This section looks for one among 13 crystals that contain silver with a formation energy of −1.5519 eV/atom, within 0.0700 eV/atom. Candidates are calculated one at a time with PBEsol in Quantum ESPRESSO 7.5.

The table below lists the mean atomic mass of each candidate. These values are already known.

```
candidate,mean atomic mass (u)
Ag9Au5 (P3m1),139.69
Al2NiAg (R3m),55.13
Ag3As (P6_3/mmc),99.63
NaNiAgF4 (I4mm),37.94
NbVAg6O8 (C2),57.44
AlCu2Ag (R3m),65.49
LiAgF (C2/m),44.60
AgBiTe2 (R-3m),143.01
Na3AgO2 (R-3m),34.81
Ag2RhIr (P3m1),127.72
Mg3CuAg4 (C222),70.99
VTlAgF6 (F-43m),53.02
NiCu2Ag (Pmm2),73.41
```

Among crystals that contain silver, the mean atomic mass and the formation energy mostly rise together. So a higher mean atomic mass points to a higher formation energy. This guides the next choice.

1. The first candidate is Al2NiAg. Its formation energy comes out as −0.0717 eV/atom.
2. Since this is too high, NaNiAgF4 is chosen next. Its mean atomic mass, 37.94 u, is lower. It gives −1.6660 eV/atom.
3. The result is too low. The next candidate is LiAgF, with a higher mean atomic mass of 44.60 u. It gives −1.5873 eV/atom.

This crystal is the one sought. The search took three runs.